Setting strain along [001] under uniaxial stress so that RbKHgO2 (I4mm) has the wanted transverse strain

Search over strain along [001] under uniaxial stress for RbKHgO2 (I4mm): the transverse strain should come to −0.516 % within 0.100 %. Calculations: PBE, VASP 6.6.1. Only the settings -2.4, -1.2, +1.2 and +2.4 % are open for runs.

Starting at +2.4 %, the result is −0.939 %. The last result is too low, and a crystal that is stretched in one direction usually shrinks across it. The next run therefore uses +1.2 % and gives −0.475 %. This is within the tolerance, so the search ends. An interpolation between runs gives about +1.31 % for exactly −0.516 %.